### Searching films that contain sulfur for a given electron affinity

The aim is to find, among 12 films that contain sulfur, a crystal whose electron affinity is 3.98 eV to within 0.04 eV. Candidates were calculated one after another using r2SCAN in VASP 6.6.1. The crystal structures used here had previously been relaxed with PBE. For each candidate, the band gap has already been calculated. These values are collected below.

```
candidate       crystal structure                     film  band gap (eV)
Zn4TeS3(10-10)                  –  13 Å, Te at the surface           1.16
MgZnSeS(11-20)               P3m1                    8.1 Å           3.13
KYS2(11-20)                  R-3m                    8.1 Å           2.93
BiSI(010)                    Pnma                    8.3 Å           2.44
Ge3TeSeS(010)                  Cm                   10.0 Å           0.86
Al2SeS(100)                Pmn2_1                    3.7 Å           2.55
BaAg2S2(10-11)              P-3m1                   13.5 Å           1.26
Cd3Se2S(100)                 Imm2                    4.3 Å           2.33
PbS(110)                rock salt                    8.5 Å           1.69
CrAuS2(11-20)                R-3m                    7.1 Å           0.67
Pb2TeS(11-20)                R-3m                    8.9 Å           1.49
Cd2TeS(11-20)                   –   8 Å, Te at the surface           2.24
```

Within films that contain sulfur, the band gap and the electron affinity have mostly moved in opposite directions in earlier results, those with a larger band gap having a smaller electron affinity. The next candidate is chosen accordingly.

The value obtained for Zn4TeS3(10-10), the starting candidate, is 3.50 eV.

The next candidate is CrAuS2(11-20), selected for its smaller band gap of 0.67 eV, since the previous value was too low. Its result is 4.98 eV.

Linear estimate from the last two points: target at a band gap of about 1.00 eV. Closest remaining candidate: Ge3TeSeS(010), at 0.86 eV. Result: 4.28 eV.

The search ends here without a match. Going by the results so far and the rule that guided the search, the wanted crystal should have a band gap between 0.86 eV and 1.16 eV, but none of the untried candidates falls in that range. The closest result was that of Ge3TeSeS(010), at 4.28 eV.